A screen of sheets that contain bismuth by ionisation energy

The runs below search 11 sheets that contain bismuth for one whose ionisation energy is 6.2 eV, allowing 0.1 eV either way. Each run covers one candidate and uses HSE06@PBE in GPAW 26.7.0. The geometries were not relaxed with the method used for the values here, but with PBE. The table below lists the band gap of each candidate, taken from earlier calculations.

```
candidate	band gap (eV)
GaGeBiSe4	0.995
InBiS3	2.516
Bi5SbTe9	1.303
CaBiS2F	1.388
Bi4Se3S3	1.864
LuBiI6	3.838
Bi2Se2O	1.501
LiBiCl4	3.825
Bi5SbSe9	1.263
BiSb3Se6	1.053
InGeBiSe4	1.103
```

For sheets that contain bismuth, the band gap and the ionisation energy have mostly risen together in earlier results. Those with a larger band gap tend to have a higher ionisation energy, and this guides the choice.

The first candidate is InGeBiSe4, and its ionisation energy comes out as 5.9 eV.

Too low, so the next choice is Bi2Se2O, whose band gap is larger (1.501 eV). The result is 5.7 eV.

Against the rule of thumb, the result moved away from the target with Bi2Se2O. The band gap does not account for everything, so the search goes on. To bring the result up, the search picks a crystal with a larger band gap: Bi4Se3S3 (1.864 eV). It gives 6.2 eV.

Bi4Se3S3 gives 6.2 eV, which meets the target of 6.2 eV. In all, three runs were made.